Calculations with rigid-ion Morse, performed in LAMMPS, are used to find the pressure that brings the lattice parameter a of SiGeO4 (P2_12_12) to 4.307 Å within 0.002 Å. The set of settings for which runs are possible is limited to 0, 2, 4 and 8 GPa.

At 0 GPa, a value of 4.330 Å is obtained. It is known that pressure usually shortens the lattice parameters. With the value so far too high, 2 GPa was therefore calculated next, giving 4.318 Å. A straight line through the last two results reaches the target at about 3.8 GPa. The nearest available setting, 4 GPa, gives 4.307 Å. Since the deviation from 4.307 Å is within the tolerance, this setting was accepted and the search was terminated after three runs.